What thickness of a film with (11-20) faces puts the mean nearest-neighbour distance of AlTlAsP (P3m1) at 2.4417 Å? Within 0.0003 Å is good enough. We try settings one by one with PET-OMAD-S in UPET. Runs are possible at 6.2, 8.2, 10.3 and 12.3 Å. That's the full list.

Start with 12.3 Å. It comes out at 2.4518 Å. Too high at the extreme setting. So we can drop that end and look only the other way. 8.2 Å is next. The result is 2.4417 Å. That is close enough to 2.4417 Å. The search is done after two runs.